The lattice parameter b of FePd3 (Pmmm) is to reach 3.8145 Å within 0.0040 Å. The share of Pd replaced by Pt needed is found by calculations with PBE in the unnamed plane-wave code. Of all settings, only 0, 33.3, 50, 83.3 and 100 % can be used for runs.

At 0 %: 3.8000 Å. Since the first run, at an extreme setting, fell short, the remaining candidates all lie on one side. 33.3 % gives 3.8129 Å. Done: 33.3 %, 3.8129 Å, after two runs.